The strain normal to the plane of LiBeAs (P4/nmm) depends on the biaxial strain in the (100) plane. The aim is a value of 0.72 %, within 0.06 %. The runs use PET-OMat-S in UPET. Calculations are available only at -3, -1.5, +1.5 and +3 %.

At +3 %, the first run gives -0.43 %.

A result that is too low calls for a change of setting. The change is chosen because a crystal that is stretched in a plane usually gets thinner across it. +1.5 % is taken next. It yields -0.32 %.

The change was in the right direction but too small. So the search moves on to -3 %. The value there is 0.69 %.

This value is close enough to the target. The search is complete.